This search looks for the biaxial strain in the (10-10) plane at which the mean nearest-neighbour distance of Ge4Sn3C (P3m1) hits 2.409 Å to within 0.002 Å, using PBE as implemented in GPAW. Only -2.25, -1.5, -0.75 and 0 % are available as settings for a run.

At -2.25 % the result is 2.389 Å. The current result is too low. It helps to recall that stretching a crystal usually moves its atoms apart. Following that, we moved to -0.75 %, with a result of 2.406 Å. The last step went the right way but not far enough, so we go further, to 0 %. It gives 2.415 Å. Between the neighbouring settings -0.75 % and 0 % the result passes through 2.409 Å, but neither run lands within the tolerance. The nearest is -0.75 % with 2.406 Å. A straight line between the two results puts the crossing at about -0.50 %. No setting is found.